Which of 10 crystals with the rock-salt structure has a minimum direct gap of 3.00 eV, within 0.07 eV? We calculate the minimum direct gap with LDA in Elk, one candidate at a time. Before these calculations, the structures had been relaxed with another method, r2SCAN.

We already have the mean atomic mass for all candidates, as listed below.

<table>
<tr><th>candidate</th><th>mean atomic mass (u)</th></tr>
<tr><td>CsCl</td><td>84.18</td></tr>
<tr><td>CaSe</td><td>59.52</td></tr>
<tr><td>MgSe</td><td>51.64</td></tr>
<tr><td>MgS</td><td>28.18</td></tr>
<tr><td>SrSe</td><td>83.30</td></tr>
<tr><td>SrS</td><td>59.84</td></tr>
<tr><td>CsH</td><td>66.96</td></tr>
<tr><td>CaS</td><td>36.07</td></tr>
<tr><td>PbSe</td><td>143.09</td></tr>
<tr><td>TlF</td><td>111.69</td></tr>
</table>

The choice of candidate is guided by earlier results for crystals with the rock-salt structure, in which a higher mean atomic mass mostly came with a smaller minimum direct gap.

A first calculation for TlF gives 1.88 eV.

The value falls short of the target, so we go to a lower mean atomic mass. For SrSe (mean atomic mass 83.30 u), the result is 2.65 eV.

The linear estimate from the last two results is a mean atomic mass of about 70.40 u. The closest remaining candidate is CsH, with 66.96 u, and it yields 1.96 eV.

The result for CsH moved away from the target, against the rule of thumb. So the mean atomic mass is not all that counts. The search goes on. Since the result is below the target, we look for a lower mean atomic mass. CaS, at 36.07 u, gives 2.98 eV.

The search ends here, as this crystal matches what we were looking for.